## Locating a desired value of effective electron mass among crystals of space group P4/mmm that contain oxygen

To find which of 10 crystals of space group P4/mmm that contain oxygen reaches an effective electron mass of 0.515 mₑ to within 0.020 mₑ, candidates were calculated in turn using PBEsol as implemented in SIESTA. All calculations start from geometries that had been relaxed with PBE. The table below lists the candidates together with their band gap, taken from earlier calculations.

```
candidate,band gap (eV)
LuY2ClO4,1.22
Ba2TaAlO6,0.81
BaSn2PbO6,0.37
La2ScInO6,2.51
LuYSc2O6,2.47
La2ScGaO6,2.93
Ba3ZrSn2O9,0.94
La2ScAlO6,2.85
Sr2TaAlO6,0.99
La3ScAl2O9,2.89
```

The choice was guided by earlier results for crystals of space group P4/mmm that contain oxygen, in which a larger band gap usually accompanied a larger effective electron mass.

Starting with La2ScAlO6, the calculation gives an effective electron mass of 0.591 mₑ. As the value is above the target, LuYSc2O6 is chosen next for its smaller band gap of 2.47 eV, and it gives 0.526 mₑ. This crystal is therefore the one that was sought, and the search ended there.